Screening crystals of space group P6_3/mmc for a target maximum atomic spin moment

Which of 13 crystals of space group P6_3/mmc has a maximum atomic spin moment of 3.6 μB, within 0.1 μB? The maximum atomic spin moment is calculated for one candidate at a time, with PBEsol in VASP 6.6.1.

Earlier calculations report the volume per atom for all candidates. The values are collected in the following table.

```json
[
  {"candidate": "LiTlFe2", "volume per atom (Å³)": 14.90},
  {"candidate": "MnSb", "volume per atom (Å³)": 24.72},
  {"candidate": "CrMo2N", "volume per atom (Å³)": 12.17},
  {"candidate": "Ba2Mn2Sb2O", "volume per atom (Å³)": 26.23},
  {"candidate": "RbCuCl3", "volume per atom (Å³)": 23.68},
  {"candidate": "Zr2VC", "volume per atom (Å³)": 15.93},
  {"candidate": "Ba2Mn2Bi2O", "volume per atom (Å³)": 27.79},
  {"candidate": "NiAuO2", "volume per atom (Å³)": 11.15},
  {"candidate": "GdScIn", "volume per atom (Å³)": 25.21},
  {"candidate": "CeNiAs", "volume per atom (Å³)": 18.53},
  {"candidate": "Fe2Pd", "volume per atom (Å³)": 12.92},
  {"candidate": "MnNi2Sb", "volume per atom (Å³)": 14.06},
  {"candidate": "Ba2Mn2As2O", "volume per atom (Å³)": 23.39}
]
```

For crystals of space group P6_3/mmc, earlier results link the volume per atom and the maximum atomic spin moment. A larger volume per atom mostly means a larger maximum atomic spin moment. The choice of candidates follows this rule. We start with CrMo2N, which gives 1.1 μB. The value falls short of the target. CeNiAs, whose volume per atom is larger at 18.53 Å³, is calculated next. It gives 0.6 μB. Against the rule of thumb, CeNiAs gives a value further from the target. The volume per atom does not tell the whole story. We continue. Since the value is too low, we move to a larger volume per atom. The candidate is Ba2Mn2Bi2O (27.79 Å³), which gives 4.1 μB. A straight line through the last two points suggests a volume per atom of about 26.47 Å³. The candidate left that comes nearest is Ba2Mn2Sb2O, with 26.23 Å³. It gives 4.1 μB. The value exceeds the target. MnSb, whose volume per atom is smaller at 24.72 Å³, is calculated next. It gives 3.6 μB. This is the crystal we were looking for. No more candidates are needed.